I looked for a band gap of 3.111 eV, within 0.100 eV, among 11 films that contain magnesium. Each candidate was calculated in turn, using PBE in VASP. Below is what earlier calculations give for the mean nearest-neighbour distance of each candidate.

<table>
<tr><th>candidate</th><th>crystal structure</th><th>film</th><th>mean nearest-neighbour distance (Å)</th></tr>
<tr><td>Mg2Zn(110)</td><td>C2/c</td><td>8.6 Å</td><td>2.8825</td></tr>
<tr><td>MgO(110)</td><td>zinc blende</td><td>9.8 Å</td><td>1.9463</td></tr>
<tr><td>Mg2SO(110)</td><td>P4/mmm</td><td>14.6 Å</td><td>2.2081</td></tr>
<tr><td>Sr2MgWO6(100)</td><td>I4/m</td><td>5.6 Å</td><td>1.9664</td></tr>
<tr><td>MgZnSeS(11-20)</td><td>R3m</td><td>4.0 Å</td><td>2.3366</td></tr>
<tr><td>MgZn3SeS3(11-20)</td><td>R3m</td><td>7.9 Å</td><td>2.3325</td></tr>
<tr><td>MgPb(110)</td><td>P4/mmm</td><td>15.7 Å</td><td>3.2043</td></tr>
<tr><td>MgZn3Te2S2(11-20)</td><td>P3m1</td><td>6.3 Å</td><td>2.4389</td></tr>
<tr><td>YMgTl(10-10)</td><td>P-62m</td><td>19.6 Å</td><td>3.0301</td></tr>
<tr><td>MgBe3O4(010)</td><td>Cm</td><td>5.7 Å</td><td>1.6179</td></tr>
<tr><td>MgAu(110)</td><td>CsCl type</td><td>14.0 Å</td><td>2.8355</td></tr>
</table>

The choice follows a trend seen for films that contain magnesium: where the mean nearest-neighbour distance is larger, the band gap is mostly smaller.

1. First up was MgZnSeS(11-20). The result was 2.965 eV.
2. Too low. Next was MgZn3SeS3(11-20), with a smaller mean nearest-neighbour distance of 2.3325 Å. The result was 2.463 eV.
3. The result for MgZn3SeS3(11-20) moved away from the target, against the rule of thumb. So mean nearest-neighbour distance isn't all that counts. I carried on with the search. Since the result is below the target, we look for a smaller mean nearest-neighbour distance. Mg2SO(110), at 2.2081 Å, gives 3.080 eV.

This one fits, so I stopped here.